### Which share of As replaced by Sb gives GaAl3As4 (Amm2) the density I wanted

Here the goal is a density of 4.069 g/cm³ for GaAl3As4 (Amm2), to within 0.020 g/cm³, by adjusting the share of As replaced by Sb. I did the calculations with r2SCAN in GPAW. For this I'm restricted to runs at 0, 25, 50, 75 and 100 %.

I started at 75 % and got 4.434 g/cm³. That is too high, and one run doesn't tell me which way to go, so I made a second run at 25 %. It gives 4.212 g/cm³.

That step went the right way but not far enough, so I went further, to 0 %. It gives 4.075 g/cm³. This is close enough to 4.069 g/cm³, so no further runs were needed.